Among 11 crystals of two elements, we look for a density of 2.325 g/cm³, allowing a tolerance of 0.300 g/cm³. The density is computed with rev-vdW-DF2 in CP2K, one candidate at a time.

As a guide, the known values of the mean atomic mass are listed below for each candidate.

| candidate | structure | mean atomic mass (u) |
|---|---|---|
| SiO2 | P6_222 | 20.03 |
| ScN | WC type | 29.48 |
| CdPd | CsCl type | 109.41 |
| CaO | rock salt | 28.04 |
| PbSe | rock salt | 143.09 |
| PdSe2 | Pa-3 | 88.12 |
| Ge3C | R3m | 57.48 |
| NbC | rock salt | 52.46 |
| Ca2N | R-3m | 31.39 |
| In3Pd2 | P-3m1 | 111.46 |
| WSe3 | P4/ncc | 105.19 |

In crystals of two elements, as earlier results show, those with a higher mean atomic mass mostly also have a higher density. The search is directed accordingly. For CaO, the first candidate, the density comes out as 3.325 g/cm³. Because this is too high, the search moves to SiO2, a crystal with a lower mean atomic mass of 20.03 u. Its result is 2.408 g/cm³. This value agrees with the target of 2.325 g/cm³ within the tolerance, so this crystal is the one looked for.